We search 12 crystals of space group P3_121 for one with a minimum direct gap of 3.214 eV (to within 0.200 eV), calculating candidates one by one with r2SCAN in VASP 6.6.1.

From earlier calculations, the candidates have the following values of formation energy.

\begin{tabular}{lr}
\hline
candidate & formation energy (eV/atom) \\
\hline
GaPO4 & -2.352 \\
SiSe2 & -0.384 \\
SiO2 & -3.057 \\
CdTe & -0.466 \\
InPO4 & -2.202 \\
AlPO4 & -2.926 \\
B2O3 & -2.573 \\
TiO2 & -3.220 \\
SnO2 & -1.474 \\
B2Se3 & -0.046 \\
InAsO4 & -1.518 \\
GeO2 & -1.746 \\
\hline
\end{tabular}

Since earlier results for crystals of space group P3_121 mostly pair a higher formation energy with a smaller minimum direct gap, we choose candidates accordingly.

We start with InPO4, which gives 3.894 eV. The value is above the target. The next candidate should have a higher formation energy. GeO2 has -1.746 eV/atom, and it gives 4.149 eV. The result for GeO2 breaks the rule of thumb, a reminder that the formation energy is not the only factor. The search continues. To bring the value down, the search moves to a higher formation energy and takes SnO2 (-1.474 eV/atom), which gives 2.358 eV. A straight line through the last two results puts the target at a formation energy of about -1.604 eV/atom. The closest remaining candidate is InAsO4 (-1.518 eV/atom), which gives 3.169 eV. This crystal fits the search, and no further candidates need to be checked.